# SiO2 (I4/mmm): finding the biaxial strain in the (001) plane that gives a wanted volume per atom

At what biaxial strain in the (001) plane does the volume per atom of SiO2 (I4/mmm) reach 18.132 Å³, within 0.010 Å³? Calculations with PBE in GPAW 26.7.0 were used to find out. Bear in mind that we can only look at 0, +0.5, +1 and +1.5 %, since those are the settings for which runs can be done here.

The first run, at +0.5 %, gives 18.224 Å³.

The value so far is too high. Since stretching a crystal usually gives it more volume, the next setting to try is 0 %, which gives 18.127 Å³. That is close enough to the target of 18.132 Å³, and the search ends.